The question is at which biaxial strain in the (0001) plane the effective electron mass of Zr3Si3N8 (R3) reaches 1.16 mₑ, within 0.02 mₑ. I answered it with PBE calculations in Quantum ESPRESSO. The crystal structures had been relaxed with PBEsol before these calculations. We can only run the calculations at -4.5, -3, -1.5 and 0 %.

I started at -3 %, which gives 1.29 mₑ. The value is too high. With only one run the direction is unknown, so I tried -4.5 %, which gives 1.50 mₑ.

The last two runs give a linear estimate of about -2.1 %. The next run is at -1.5 %, the nearest setting, and gives 1.17 mₑ. That is close enough to 1.16 mₑ, so no further runs are needed.

The runs above, in the order they were done:

| strain (%) | electron mass (mₑ) |
|---|---|
| -3 | 1.29 |
| -4.5 | 1.50 |
| -1.5 | 1.17 |